The biaxial strain in the (001) plane at which Rb2Se (antifluorite) reaches a chosen density

We look for the biaxial strain in the (001) plane that brings the density of Rb2Se (antifluorite) to 3.253 g/cm³, allowing a deviation of 0.007 g/cm³. Each run uses r2SCAN in GPAW. Runs are possible at -1.2, 0, +1.2 and +2.4 % and at no other setting.

The first run, at 0 %, gives 3.202 g/cm³. The value so far is too low. Since stretching a crystal usually lowers its density, the next setting to try is -1.2 %, which gives 3.248 g/cm³. The search is therefore complete after two runs, with the result within the tolerance.